Calculations with PET-OMat-S in UPET were used to determine the biaxial strain in the (001) plane at which the strain normal to the plane of Pb4SeS3 (Cmmm) reaches 1.15 %, within 0.20 %. No settings other than -3, -1.5, +1.5 and +3 % were considered in the calculations.

The first run, at +1.5 %, gives −1.22 %. The next run used −3 %, which gave 2.50 %. This setting was chosen on the side indicated by physics, since a crystal that is stretched in a plane usually gets thinner across it and the preceding value was too low. A linear estimate through the last two results gives about −1.4 %. The closest available setting, −1.5 %, is used next and yields 1.23 %. This value lies within the tolerance, so the search was concluded after three runs.